The search covers 16 crystals that contain indium. Target: a minimum direct gap of 4.163 eV, tolerance 0.080 eV. Each candidate is calculated separately with BLYP in Quantum ESPRESSO. Structural relaxation was done separately, with r2SCAN, prior to these calculations.

The mean atomic mass of each candidate is already known and is listed below.

| candidate | structure | mean atomic mass (u) |
|---|---|---|
| AlIn2As2P | Imm2 | 73 |
| InTlB2O6 | R-3 | 44 |
| InAlN2 | R3m | 42 |
| InAlN2 | P3m1 | 42 |
| AlInCu2O4 | P2/m | 42 |
| AlGaIn4N6 | P3m1 | 53 |
| Sc2AlInO6 | R3 | 33 |
| La2In2N3F3 | Pm | 61 |
| AlInP2 | R3m | 51 |
| InAlN2 | I-42d | 42 |
| RbKInAgCl6 | F-43m | 56 |
| InAgI2 | I4/mcm | 119 |
| InAlSb2 | R3m | 96 |
| AlGaIn4P6 | P3m1 | 62 |
| Sc5InN6 | C2/m | 35 |
| AlInAs2 | R3m | 73 |

Guide for crystals that contain indium: a higher mean atomic mass mostly means a smaller minimum direct gap, according to earlier results.

1. Candidate 1: InAgI2. Result: 0.959 eV.
2. The result is below the target, so the next candidate has a lower mean atomic mass: InAlN2 (R3m), at 42 u. It gives 0.949 eV.
3. The rule of thumb fails for InAlN2 (R3m), whose result moved away from the target. The mean atomic mass is not the sole influence. Further candidates follow. To raise the value, a crystal with a lower mean atomic mass is taken: Sc2AlInO6, at 33 u. Its result is 4.120 eV.

This is the crystal sought, and the search ends.